r2SCAN calculations in VASP 6.6.1 locate the biaxial strain in the (001) plane that gives ZnCu2O4 (I4_1/a) a density of 6.19 g/cm³, within 0.02 g/cm³. We can run calculations only at -2.4, -1.2, 0, +1.2 and +2.4 %.

At 0 %, the first run yields 6.27 g/cm³. The current result is too high, and stretching a crystal usually lowers its density. The search therefore tries +2.4 % next and obtains 6.13 g/cm³. A straight line through the last two runs reaches the target at about +1.4 %. The nearest available setting is +1.2 %, which gives 6.18 g/cm³. That meets the target of 6.19 g/cm³ within the tolerance, and the search stops.